Among 17 crystals of space group Cm, a crystal with a bulk modulus of 152.9 GPa, within 5.0 GPa, was sought. Candidates were calculated one after another using PET-OMat-S+D3(BJ) in UPET.

Values of mean nearest-neighbour distance for each candidate, taken from earlier calculations, were as follows.

\begin{tabular}{lr}
\hline
candidate & mean nearest-neighbour distance (Å) \\
\hline
MgMnSe2 & 2.5231 \\
GaIn4AsP4 & 2.4860 \\
Cd3HgTeSe2S & 2.6177 \\
ScAl2GaIn2N6 & 1.9663 \\
GaAsP2 & 2.3596 \\
Sn3Se4S2 & 2.6584 \\
In6TeSe3S2 & 2.6289 \\
ZnAlCuSe3 & 2.3874 \\
MgHgBr2Cl2 & 2.6121 \\
Hf2SnSe3S3 & 2.5922 \\
AlGa2In3Se3S3 & 2.4917 \\
GeSnSb4Se8 & 2.7813 \\
W4TeSe6S & 2.5193 \\
Bi3SbTe5S & 2.9710 \\
Sc5AlGaN7 & 2.1568 \\
Ga3InS4 & 2.3661 \\
In3Sb3Te8Se & 2.9338 \\
\hline
\end{tabular}

Among crystals of space group Cm, a larger mean nearest-neighbour distance had mostly gone with a lower bulk modulus in earlier results, and the choice was guided by this.

The search began with Bi3SbTe5S, whose bulk modulus came out as 36.0 GPa. The value was too low. The search moved to a smaller mean nearest-neighbour distance with Ga3InS4 (2.3661 Å), which gave 33.1 GPa. With Ga3InS4, the value went the wrong way despite the rule of thumb, so mean nearest-neighbour distance was not the only factor. The search was continued. To bring the value up toward the target, ScAl2GaIn2N6 was taken next for its smaller mean nearest-neighbour distance of 1.9663 Å. The result was 155.7 GPa. This crystal was within the tolerance of the target, and the search ended after three runs.